Ta2O5 (Cmmm): volume per atom as controlled by biaxial strain in the (001) plane

Using PET-OMAD-S in UPET, the biaxial strain in the (001) plane was adjusted from run to run to bring the volume per atom of Ta2O5 (Cmmm) to 13.570 Å³, within 0.040 Å³. The available settings are limited to -1.6, -0.8, 0, +0.8 and +1.6 %.

A first calculation at 0 % returns 13.778 Å³. It is known that stretching a crystal usually gives it more volume. As the value at this point was too high, -1.6 % was chosen next and returned 13.364 Å³. Drawing a straight line through the last two results puts the target near -0.80 %. At -0.8 %, the nearest setting available, the value is 13.569 Å³. The result falls within the tolerance, which completes the search.